Target mean nearest-neighbour distance for GaBAs2 (R3m) and the biaxial strain in the (0001) plane that gets there

For GaBAs2 (R3m), at which biaxial strain in the (0001) plane does the mean nearest-neighbour distance come to 2.165 Å within 0.002 Å? This is settled by PBEsol calculations in GPAW. For reference, the available settings are -1.5, 0, +1.5 and +3 %, and no others.

Starting at 0 %, the result is 2.177 Å. Because stretching a crystal usually moves its atoms apart, and the current value is too high, −1.5 % is the setting to try next. It gives 2.166 Å. That is within the tolerance of the target, so the search stops here after two runs.